For ZnCd7S8 (P3m1), we search for the biaxial strain in the (11-20) plane that brings the band gap to 2.766 eV, accepting any result within 0.004 eV. All runs use mBJ in VASP. All calculations start from structures previously relaxed with PBEsol. Runs are available at -0.8, 0, +0.8 and +1.6 % and at no other settings.

At 0 %, the starting point, the calculation yields 2.757 eV. This is too low. With a single run we cannot tell which direction to move, so a second run is made at +1.6 %. It gives 2.632 eV. That moved away from the target. We therefore try -0.8 %, on the opposite side, and get 2.766 eV. The run at -0.8 % gives 2.766 eV, which meets the target of 2.766 eV. The search took three runs.

All runs discussed so far are collected in the following table, in the order they were carried out.

```
strain (%)  band gap (eV)
0                   2.757
1.6                 2.632
-0.8                2.766
```